The aim is to find the biaxial strain in the (110) plane at which LaAlO3 (cubic perovskite) has a strain normal to the plane of 1.851 %, to within 0.200 %. The runs use PBEsol in GPAW. Only a fixed set of settings can be run here: -3, -1.5, +1.5 and +3 %.

At −1.5 %, the result is 0.852 %.

The value so far is too low. Since a crystal that is stretched in a plane usually gets thinner across it, the next setting to try is −3 %. It gives 1.763 %. Close enough to the target of 1.851 %. The search ends after two runs.